We sought the share of S replaced by Se at which the volume per atom of Bi2Sb2Te3S3 (Cm) reached 28.17 Å³ to within 0.08 Å³, using PBE+D3(BJ) calculations in VASP. Runs were possible only at 0, 16.7, 50, 83.3 and 100 %.

We started at 50 %, which gave 29.04 Å³. The result exceeded the target. To find the direction, a second run followed at 0 %, which gave 28.22 Å³. This was within the tolerance, and the search ended after two runs.